Which of 8 films with (11-20) faces has an ionisation energy of 6.285 eV, within 0.100 eV? We calculate the ionisation energy candidate by candidate with HSE06@PBE in GPAW. A relaxation with PBEsol precedes these calculations and fixes the structures. We take the band gap of each candidate from earlier calculations and collect it in the table below.

| candidate | crystal structure | film | band gap (eV) |
|---|---|---|---|
| KBiS2(11-20) | R-3m | 8.2 Å | 2.71 |
| Al2O3(11-20) | R3m | 7.6 Å | 4.97 |
| Mg3Te2S(11-20) | P3m1 | 8.7 Å | 3.24 |
| TlBiTeSe(11-20) | R3m | 4.4 Å | 1.78 |
| Ca2SbBr(11-20) | P-6m2 | 7.9 Å | 1.82 |
| CsBiF6(11-20) | R-3 | 12.0 Å | 5.37 |
| MgCd2S3(11-20) | P3m1 | 6.1 Å | 3.15 |
| Cd2SeS(11-20) | P3m1 | 6.3 Å | 2.74 |

Earlier results indicate that, among films with (11-20) faces, the ionisation energy is mostly higher when the band gap is larger. We let this guide the search. We start with KBiS2(11-20). The calculation gives 4.874 eV. Too low. Next comes Mg3Te2S(11-20), with a larger band gap of 3.24 eV. We obtain 6.293 eV. The value meets the target of 6.285 eV within the tolerance, so this crystal is the one we want.